For Cr3Ir (Pm-3n), the question is which strain along [110] under uniaxial stress gives a volume per atom of 12.123 Å³ within 0.005 Å³. It is answered with PET-OMAD-S calculations, run in UPET. For this question the available settings are -1.6, -0.8, 0, +0.8 and +1.6 %. No other values can be computed.

Starting at 0 %, the calculation gives 12.098 Å³. Here the value is too low, and stretching a crystal usually gives it more volume. This points to +0.8 % as the next setting, which yields 12.124 Å³. This is close enough to the target to fall within the tolerance, and the search finishes with two runs.